## Which of the crystals that contain carbon has the wanted density

Out of 8 crystals that contain carbon, we want the one with a density of 2.7 g/cm³, within 0.1 g/cm³. Calculations use MACE-MPA-0+D3(BJ) in MACE 0.3.16 and treat one candidate at a time.

As a guide we use the mean atomic mass, known for all candidates and listed below.

| candidate | mean atomic mass (u) |
|---|---|
| SiGe3C2O4 (C2) | 33.40 |
| HfC (zinc blende) | 95.25 |
| Si2GeCO8 (P3) | 22.40 |
| SrMg2CO (P3m1) | 32.85 |
| H5C9SClO (P-1) | 11.57 |
| Zr4As4C (I4/mmm) | 75.18 |
| Si2CN4 (Aea2) | 17.74 |
| SiSnC2 (P-4m2) | 42.70 |

Previous results for crystals that contain carbon indicate that the density is mostly higher when the mean atomic mass is higher. That helps us choose among the candidates.

The first calculation, for Si2CN4, gives 2.2 g/cm³. As the value falls short of the target, the next candidate is chosen with a higher mean atomic mass. This is Si2GeCO8 (22.40 u), which yields 2.7 g/cm³. We have found the crystal we were looking for, after two runs.